A formation energy of −2.491 eV/atom, within 0.050 eV/atom, is the target. The 12 candidates are crystals of space group Fm-3m, and each is calculated individually with PET-MAD-S 1.6 in UPET.

The table below lists the mean nearest-neighbour distance for each candidate. The values come from earlier calculations.

\begin{tabular}{lr}
\hline
candidate & mean nearest-neighbour distance (Å) \\
\hline
Rb2GaAuF6 & 2.19 \\
Cs2AgPCl6 & 2.71 \\
Li3Ag & 2.78 \\
RbK2BiCl6 & 3.00 \\
In2SnF6 & 2.22 \\
Cs2AgBiI6 & 3.24 \\
Li6MgF8 & 1.99 \\
K2SeBr6 & 2.83 \\
Na2YAuCl6 & 2.84 \\
Cs2AgBiBr6 & 3.05 \\
Tl2HgBiF6 & 2.48 \\
Cs2AgBiCl6 & 2.93 \\
\hline
\end{tabular}

Earlier results for crystals of space group Fm-3m show that those with a larger mean nearest-neighbour distance mostly have a higher formation energy. This guides the choice of candidates.

The first candidate, K2SeBr6, gives −1.143 eV/atom.

The result is above the target. The next candidate, Rb2GaAuF6, has a smaller mean nearest-neighbour distance of 2.19 Å and gives −2.504 eV/atom.

With this result, the target of −2.491 eV/atom is met within the tolerance. The crystal sought has thus been found.